## Finding the right pressure for a chosen density in CoPd3Si2Ge2 (Pm)

The goal is a density of 8.221 g/cm³ for CoPd3Si2Ge2 (Pm), give or take 0.020 g/cm³. The question is what pressure gets there. We use PET-OMat-S calculations in UPET to find out. Runs were possible at a fixed set of settings only. These were 0, 3, 6 and 9 GPa.

We start at 0 GPa. The result is 8.062 g/cm³. The current value is too low. Here the physics helps, since pressure raises the density. The next setting is therefore 3 GPa. It gives 8.227 g/cm³. That is within the tolerance, and the search ends.